Finding the pressure that gives RbF (rock salt) a chosen minimum direct gap

Our question: at what pressure does the minimum direct gap of RbF (rock salt) reach 6.610 eV, within 0.020 eV? We answer it with rSCAN calculations in GPAW 26.7.0. We can only run the calculation at a fixed set of settings. These are 0, 1, 2 and 3 GPa.

Our starting point is 0 GPa. There the value is 6.464 eV. We started at the extreme setting. The value was too low. So we can only move in one direction, and 1 GPa comes next. It gives 6.620 eV. This is close enough to the target of 6.610 eV. We stop here. An interpolation between runs puts exactly 6.610 eV at roughly 0.94 GPa.